## Finding the biaxial strain in the (001) plane for a target Fermi velocity in TaVH (Cm)

The task is to find the biaxial strain in the (001) plane that gives TaVH (Cm) a Fermi velocity of 4.575 ×10⁵ m/s. The result may differ from the target by 0.010 ×10⁵ m/s. Each run uses PBEsol in VASP. The only settings that can be computed are 0, +0.5, +1 and +1.5 %.

We begin with a run at 0 %. This gives 4.506 ×10⁵ m/s.
The first run was made at a setting at one end of the range, and its value was too low, so only settings on one side remain. The next run therefore uses +1 %, which gives 4.658 ×10⁵ m/s.
A linear estimate from the last two runs puts the target near +0.45 %. The closest setting that can be used is +0.5 %. The run there gives 4.574 ×10⁵ m/s.
This is within the tolerance of the target. The search stops here.